From 12 crystals that contain lead, a crystal with a shear modulus of 127.59 GPa, within 2.00 GPa, is to be found. Candidates are calculated singly with PBEsol in VASP. For each candidate, the mean nearest-neighbour distance from previous calculations is shown in the table below.

| candidate | structure | mean nearest-neighbour distance (Å) |
|---|---|---|
| Si3PbC4 | Amm2 | 1.93 |
| Sr3PbSe4 | Pm-3m | 3.09 |
| Cs2VPbI6 | Fm-3m | 3.11 |
| SnPbSeS | Pmm2 | 2.86 |
| Ba2PbAs2 | Cmc2_1 | 2.99 |
| MgHgPb2As4 | I-4 | 2.65 |
| BaZr2PbO6 | Amm2 | 2.16 |
| SrPbTe2 | P4/mmm | 3.26 |
| Ag3Pb | Cu3Au type | 3.01 |
| SnPbSb2Cl2O4 | Amm2 | 2.38 |
| PbClF | P4/nmm | 2.70 |
| ZrPbSeO2 | P4/mmm | 2.37 |

In choosing among the candidates, use is made of the observation that, for crystals that contain lead, a larger mean nearest-neighbour distance mostly goes with a lower shear modulus.

For SrPbTe2, the first candidate, the shear modulus comes out as 21.16 GPa.

Too low. A smaller mean nearest-neighbour distance is chosen next, that of Si3PbC4 (1.93 Å), which yields 128.06 GPa.

The crystal sought is thus identified after two runs.